Target: a maximum atomic spin moment of 0.29 μB, within 0.07 μB. Candidates: 10 crystals of space group P6/mmm. Each is calculated in turn with PBE in Quantum ESPRESSO. Known mean nearest-neighbour distance, taken from earlier calculations, per candidate:

| candidate | mean nearest-neighbour distance (Å) |
|---|---|
| CaMnCo10 | 2.47 |
| LaCo5 | 2.53 |
| CrB2 | 1.90 |
| BaZrNi10 | 2.49 |
| ScMn6Ge6 | 2.54 |
| ZnCo | 2.47 |
| FeSn | 2.67 |
| HfCo3P2 | 2.35 |
| FeNiSn2 | 2.65 |
| FeCoSn2 | 2.62 |

Earlier results for crystals of space group P6/mmm show that a larger mean nearest-neighbour distance mostly goes with a larger maximum atomic spin moment. This guides the choice.

First candidate: LaCo5, with 1.59 μB. This is too high. The next candidate is HfCo3P2, whose mean nearest-neighbour distance is smaller, at 2.35 Å. It gives 0.28 μB. That matches 0.29 μB. Search done after two runs.